**A search among crystals of space group P4/mmm for a given effective electron mass**

Among 11 crystals of space group P4/mmm, a crystal is sought whose effective electron mass is 0.201 mₑ, to within 0.010 mₑ. For this purpose the effective electron mass is calculated candidate by candidate with MS2 using VASP. The band gap of each candidate is known from earlier calculations and is listed in the table below.

| candidate | band gap (eV) |
|---|---|
| MgZnO2 | 1.664 |
| SrCaSn2O6 | 1.967 |
| SrHf2PbO6 | 3.391 |
| CsSnBrCl2 | 0.565 |
| BaSrHf2O6 | 3.897 |
| SrCaHf2O6 | 3.987 |
| BaSn2PbO6 | 1.677 |
| BaCaSn2O6 | 1.691 |
| CaGeSn2O6 | 2.455 |
| ScInN2 | 0.602 |
| CaSn2PbO6 | 2.154 |

Among crystals of space group P4/mmm, earlier results indicate that the effective electron mass is mostly larger where the band gap is larger. The candidates are selected with this in mind.

For the first candidate, CaSn2PbO6, the calculation gives 0.266 mₑ.

Since the value exceeds the target, a candidate with a smaller band gap is chosen, namely BaCaSn2O6 (1.691 eV). The calculation yields 0.204 mₑ.

This crystal meets the target of 0.201 mₑ within the tolerance and is thus the one that was sought. The search required two runs.